Using AM05 in ABINIT 10.8.3, we calculate the minimum direct gap of 9 crystals that contain oxygen one after the other until one of them comes within 0.1 eV of 1.9 eV. All structures used here were first relaxed with PBE. The table below lists the mean atomic mass of each candidate, which is already known.

```
candidate         structure  mean atomic mass (u)
GeO2               I4_1/amd                  34.9
TiGeO3     cubic perovskite                  33.7
SnTeO4                 Cmmm                  51.7
Y2Si2O7                C2/m                  31.5
SiGeO4                  I-4                  27.5
HfO2               I4_1/amd                  70.2
TiGe2SnO6            P4/mmm                  40.8
YAlO3                I4/mcm                  32.8
AlNO4                   I-4                  17.5
```

In crystals that contain oxygen, as earlier results show, the minimum direct gap mostly decreases as the mean atomic mass becomes higher. This served as our guide in the search. The first candidate is TiGeO3, and its minimum direct gap comes out as 2.1 eV. Since the value is too high, the next choice is GeO2, with a higher mean atomic mass of 34.9 u. Its result is 2.5 eV. Against expectation, GeO2 took us further from the target. The mean atomic mass is clearly not the only factor, so we keep searching. Since the value is too high, the next choice is TiGe2SnO6, with a higher mean atomic mass of 40.8 u. Its result is 1.9 eV. Since this crystal meets the target, we stop here.